A crystal with a density of 10.254 g/cm³, within 0.300 g/cm³, was searched for among 10 crystals that contain ruthenium. To this end, the density was computed with VASP, using r2SCAN, for one candidate at a time.

Values of the mean atomic mass, available for all candidates beforehand, are collected below.

| candidate | structure | mean atomic mass (u) |
|---|---|---|
| Co3RuSi8 | Cmmm | 42 |
| HfRuWC | P-6m2 | 119 |
| BaSrRu2O6 | Imm2 | 52 |
| Cr2FeRuN | P4/mmm | 55 |
| CoNiRuSi6 | I4mm | 43 |
| TaRuCN | P6_3mc | 77 |
| TaRuCN | P4/mmm | 77 |
| Ca2ZrRuO6 | P4/mmm | 37 |
| LaRu2BiO6 | R32 | 65 |
| NbAlRu2 | Heusler | 81 |

Earlier results for crystals that contain ruthenium show that those with a higher mean atomic mass mostly have a higher density. This trend was used to guide the choice of candidates.

Initially, Co3RuSi8 was calculated, and its density was found to be 5.312 g/cm³.

The value being below the target, the next candidate was TaRuCN (P6_3mc), which has a higher mean atomic mass (77 u). It gave 10.174 g/cm³.

Agreement within the tolerance was thereby obtained, and the search among the crystals was ended after two runs.